### Search over thickness of a film with (100) faces for a target work function of Ni2SiGe (Pmn2_1)

This search looks for the thickness of a film with (100) faces at which Ni2SiGe (Pmn2_1) reaches a work function of 4.661 eV, within 0.008 eV. I ran the calculations with PBE in CP2K. My runs are restricted to a fixed set of settings, namely 5.1, 6.8, 8.5 and 10.2 Å.

I started at 10.2 Å and obtained 4.729 eV. Because the first result was too high at the extreme setting, only one side of the range is left to search. I took 8.5 Å next and obtained 4.727 eV. The last step went the right way but not far enough, so I ran 5.1 Å next. It gave 4.559 eV. I chose 6.8 Å, which lies between 5.1 Å and 8.5 Å, because the target falls between their results. It gave 4.662 eV. The result lies within the tolerance of the target, so no further runs are needed.